**The mean nearest-neighbour distance of crystals of space group Pm: locating a chosen value**

Which of 8 crystals of space group Pm has a mean nearest-neighbour distance of 2.786 Å, within 0.020 Å? The mean nearest-neighbour distance is calculated with PBEsol in VASP 6.6.1 for one candidate at a time. The table below lists the mean atomic mass, already known, for each candidate.

| candidate | mean atomic mass (u) |
|---|---|
| HfTa2W2MoC6 | 90 |
| Co3Ni3Si2Ge | 54 |
| TaW2Mo3 | 139 |
| HfTi2IrSi4 | 72 |
| Zr2Nb2Si3Ge | 66 |
| In5AgAu4 | 147 |
| Co2NiPd3Si3 | 64 |
| AlSb3As3P | 81 |

Among crystals of space group Pm, a higher mean atomic mass has mostly gone with a larger mean nearest-neighbour distance in earlier results, and this guides the search.

For Zr2Nb2Si3Ge, the first candidate, the result is 2.627 Å. With the result below the target, HfTa2W2MoC6 is chosen for its higher mean atomic mass of 90 u. It gives 2.166 Å. The result for HfTa2W2MoC6 went the wrong way, which shows that the mean atomic mass is not the only thing that counts. The search continues from here. Next, because the value is too low, comes In5AgAu4, whose mean atomic mass of 147 u is higher. Its result is 2.785 Å. Since this is within the tolerance of the target value, this crystal is the one that was looked for, found after three runs.